The search described below seeks the biaxial strain in the (001) plane at which GaIn2Se3 (C2/m) has a volume per atom of 24.910 Å³, within 0.030 Å³, with every run done with PBE+D3(BJ) in Quantum ESPRESSO 7.5. Runs are available at -4.5, -3, -1.5 and 0 % and at no other settings, which means the setting in question can only be one of these.

Starting at 0 %, the calculation gives 24.843 Å³. With the first run placed at an extreme setting and its result too low, the remaining choices all lay on one side of it. The search therefore continued with -1.5 %, and the result there was 24.908 Å³. That is close enough to 24.910 Å³ to fall within the tolerance, and no further runs were needed.